# Finding the thickness of a film with (11-20) faces that gives ScCuS2 (P3m1) a chosen mean nearest-neighbour distance

The target is a mean nearest-neighbour distance of 2.315 Å for ScCuS2 (P3m1), with a tolerance of 0.001 Å. Runs with MACE-MPA-0 in MACE are made at different values of the thickness of a film with (11-20) faces until it is met. The accessible settings are limited to 3.7, 5.6, 7.4 and 9.3 Å.

The first setting tried is 5.6 Å. It gives 2.324 Å. This value is too high. One run does not show which way to move, so a second run is made at 3.7 Å. It gives 2.315 Å. This meets the target of 2.315 Å within the tolerance. Two runs were needed in total.